Search among films that contain gallium for a given electron affinity

A search is made among 10 films that contain gallium for an electron affinity of 5.2 eV, within 0.1 eV. One candidate at a time is calculated, with optB88-vdW in CP2K. Structures were relaxed beforehand with r2SCAN, not with the method used here.

Known band gap of the candidates, from previous calculations:

| candidate | crystal structure | film | band gap (eV) |
|---|---|---|---|
| Ga5AsP3N(100) | Imm2 | 7.5 Å | 0.45 |
| Al4GaAs5(010) | Cm | 6.0 Å | 0.48 |
| GaIn5N6(10-10) | P31m | 10.4 Å | 0.38 |
| AlGa2SbAs2(100) | I-4m2 | 4.1 Å | 1.06 |
| AlGa3As2P2(010) | Cm | 9.8 Å | 0.98 |
| Al2GaAsP2(11-20) | P3m1 | 7.8 Å | 1.39 |
| GaCuO2(11-20) | R-3m | 5.9 Å | 0.61 |
| GaIn4Sb5(100) | I-4m2 | 7.0 Å | 0.19 |
| GaInAs2(11-20) | R3m | 6.2 Å | 0.41 |
| Ga4InP5(010) | Cm | 3.9 Å | 1.89 |

Earlier results for films that contain gallium show that those with a larger band gap mostly have a smaller electron affinity. This was used to guide the choice. The first candidate is Ga5AsP3N(100), with an electron affinity of 4.7 eV. Since the last value falls short of the target, a candidate with a smaller band gap is chosen. GaIn5N6(10-10) (0.38 eV) gives 5.1 eV. This crystal meets the target. The search was completed in two runs.